The minimum optical phonon frequency of crystals that contain aluminium: finding a match to a target

With PET-OMat-S in UPET 0.3.1, the minimum optical phonon frequency of 9 crystals that contain aluminium is calculated in turn to find one within 4.00 cm⁻¹ of 85.57 cm⁻¹. For each candidate, the bulk modulus is known from earlier calculations:

| candidate | structure | bulk modulus (GPa) |
|---|---|---|
| NbAlSe2O2 | Cmmm | 133.79 |
| Al5Co2Ru3 | Cmmm | 185.27 |
| Al6CoAg4Pt | P4/mmm | 103.39 |
| Sc2AlBiO6 | R3 | 159.13 |
| Sc2AlInN4 | Cmmm | 192.68 |
| Ti2Al9W | P4/mmm | 108.50 |
| Al2Ga3In3Sb8 | P3m1 | 41.32 |
| ScAlGa2N4 | P-42m | 159.74 |
| HfTaAlN3 | P3m1 | 259.37 |

The choice is guided by earlier results for crystals that contain aluminium: where the bulk modulus is higher, the minimum optical phonon frequency is mostly higher as well. For Sc2AlInN4, the first candidate, the minimum optical phonon frequency is 125.29 cm⁻¹. This is above the target. A candidate with a lower bulk modulus should help, and Sc2AlBiO6 has one, at 159.13 GPa. Its result is 107.02 cm⁻¹. A straight line through the last two results puts the target at a bulk modulus of about 119.74 GPa. Of the crystals left, Ti2Al9W comes nearest (108.50 GPa), and it gives 88.18 cm⁻¹. This crystal is the one looked for, found after three runs.